Data on Al3CoNi (Imm2): density versus biaxial strain in the (100) plane

This section follows a search for the biaxial strain in the (100) plane that brings the density of Al3CoNi (Imm2) to 5.09 g/cm³, with a tolerance of 0.01 g/cm³, based on r2SCAN runs in VASP. Runs are available at -1, -0.5, 0, +0.5 and +1 % and at no other settings, which means the setting in question can only be one of these.

At 0 %, the first value obtained is 5.12 g/cm³. It is known that stretching a crystal usually lowers its density. With the current value too high, this pointed the search toward +0.5 %, and the run there gave 5.09 g/cm³. That is close enough to 5.09 g/cm³ to fall within the tolerance, and no further runs were needed.